Calculations with r2SCAN in GPAW 26.7.0, done for one candidate at a time, are used to find which of 11 crystals of space group P3m1 that contain oxygen has a density of 8.5 g/cm³, within 0.2 g/cm³. Below, each candidate appears with its known mean atomic mass.

```
candidate   mean atomic mass (u)
MgZnO2                        30
MgCd2O3                       50
CaZn2O3                       36
ZrHfTiO6                      46
LaScO3                        46
MgCd3Cu2O6                    49
Si2GePbO8                     39
Zn2CdO3                       49
LiAlO2                        16
Zn2CdHg3O6                    78
Si2GeSnO8                     31
```

Among crystals of space group P3m1 that contain oxygen, a higher mean atomic mass has mostly gone with a higher density in earlier results, and the search uses this as a guide.

First comes MgCd2O3, whose density comes out as 5.5 g/cm³. The next candidate, Zn2CdHg3O6, has a higher mean atomic mass (78 u), as the last result was too low. It gives 8.6 g/cm³. At 8.6 g/cm³, the value for Zn2CdHg3O6 meets the target of 8.5 g/cm³, found after two runs.